Which of 12 crystals of space group Immm has a density of 5.014 g/cm³, within 0.200 g/cm³? The density is calculated for one candidate at a time with PBEsol in Quantum ESPRESSO. The table below gives the known mean atomic mass of every candidate.

| candidate | mean atomic mass (u) |
|---|---|
| RuSi3O8 | 26.1 |
| NaO | 19.5 |
| Sc3RuC4 | 35.5 |
| Zr2HfTi2N5 | 52.7 |
| InSb | 118.3 |
| Ni2Pd | 74.6 |
| NiPt2Si6 | 68.6 |
| Zr3TiO8 | 37.5 |
| ZrHf2SnO8 | 57.9 |
| Na3BrCl2 | 36.6 |
| Sc3FeC4 | 29.8 |
| GaIn2N3 | 56.9 |

For crystals of space group Immm, previous calculations show a trend: the mean atomic mass and the density mostly rise together. A higher mean atomic mass therefore suggests a higher density. Starting with Sc3RuC4, we obtain a density of 5.252 g/cm³. To lower the result, we choose RuSi3O8, whose mean atomic mass of 26.1 u is lower. The calculation gives 5.082 g/cm³. This result lies within the tolerance, which identifies the crystal being searched for.